## Finding a suitable minimum direct gap among crystals that contain bromine

Among 9 crystals that contain bromine, we look for one with a minimum direct gap of 3.688 eV, within 0.100 eV. The minimum direct gap is calculated with HSE06@PBE using GPAW 26.7.0, for one candidate after another. Before these calculations, the structures had been relaxed with another method, r2SCAN+D3(BJ). The table below gives the known mean atomic mass of each candidate.

```
candidate	mean atomic mass (u)
SiBr4 (P-43m)	69.54
IrBr3 (C2/m)	107.98
SnPBr (P3m1)	76.53
ZrBr4 (P2/c)	82.17
Cd3Br4Cl2 (P-1)	80.86
Bi2BrClO2 (P4mm)	94.22
HBr (I4mm)	40.46
BiTeBr (Pnma)	138.83
TeBr2 (rutile)	95.80
```

In earlier results for crystals that contain bromine, the mean atomic mass and the minimum direct gap have mostly moved in opposite directions, so that a higher mean atomic mass usually means a smaller minimum direct gap. We follow this pattern when choosing the next candidate.

1. For the first candidate, Cd3Br4Cl2, the minimum direct gap is 4.225 eV.
2. This is above the target. A higher mean atomic mass should help. TeBr2 has a mean atomic mass of 95.80 u, and its result is 1.546 eV.
3. A straight line through the last two results puts the target at a mean atomic mass of about 83.85 u. Of the remaining candidates, ZrBr4 comes nearest, with 82.17 u, and gives 4.215 eV.
4. Too high. Bi2BrClO2, with a higher mean atomic mass of 94.22 u, comes next. It yields 3.662 eV.

This crystal therefore meets the target, and the search stops after four runs.